### Selecting from crystals that contain beryllium by minimum direct gap

There are 12 candidates, all of them crystals that contain beryllium. We want one with a minimum direct gap of 9.405 eV, accurate to 0.100 eV. The calculations use HSE06@PBE, run in GPAW 26.7.0. The geometries used here come from an earlier relaxation with PBEsol.

Each candidate's mean atomic mass is given below. These values are known before the search begins.

```
candidate          mean atomic mass (u)
K4BeAs2 (R-3m)                       45
BeHgS2 (P3m1)                        68
LiBeP (P4/nmm)                       16
Be3CdO4 (Pm)                         25
BeO (zinc blende)                    13
K4BeP2 (R-3m)                        32
BeHgS2 (P-4m2)                       68
Be4Te3Se (P-4m2)                     62
BeCd2Te2S (I-4m2)                    87
ZnBeS2 (P-4m2)                       35
K2Be2BiAs (P-6m2)                    63
Zn2Be2Te3S (Cm)                      70
```

Among crystals that contain beryllium, a higher mean atomic mass mostly goes with a smaller minimum direct gap. This is known from earlier results. It helps us choose the next candidate. First we take BeHgS2 (P3m1). Its minimum direct gap is 1.807 eV. We are below the target. We therefore move to a lower mean atomic mass. The candidate BeO has 13 u and gives 9.458 eV. The tolerance is met. We have found the crystal after two runs.